Target: a volume per atom of 16.931 Å³ ± 0.020 Å³ for Al3AsPN (P3m1). Setting varied: strain along [0001] under uniaxial stress. Method: LDA, run in CP2K. The accessible settings are limited to -2.4, -1.2, 0, +1.2 and +2.4 %.

Starting at 0 %, the result is 17.134 Å³. −1.2 % is chosen next, because the value is too high and stretching a crystal usually gives it more volume. It gives 17.030 Å³. A straight line through the last two runs reaches the target at about −2.3 %. The nearest available setting is −2.4 %, which gives 16.930 Å³. This matches the target of 16.931 Å³ within the tolerance, so the search ends after three runs.